Search over biaxial strain in the (001) plane for a target strain normal to the plane of CuO (Cmce)

Calculations with rev-vdW-DF2 in VASP 6.6.1 are used to find the biaxial strain in the (001) plane at which the strain normal to the plane of CuO (Cmce) comes to 0.89 %, within 0.20 %. The choice of setting is confined to -2.4, -1.2, +1.2 and +2.4 %, as runs cannot be performed anywhere else.

A first run was made at +1.2 %, giving -0.88 %. The value obtained so far is too low. Since a crystal that is stretched in a plane usually gets thinner across it, the next run is made with -1.2 %, which gives 0.95 %. As the target is reached within the tolerance, the search is stopped. Two runs were made in all. Interpolation between the runs places the exact value of 0.89 % at about -1.12 %.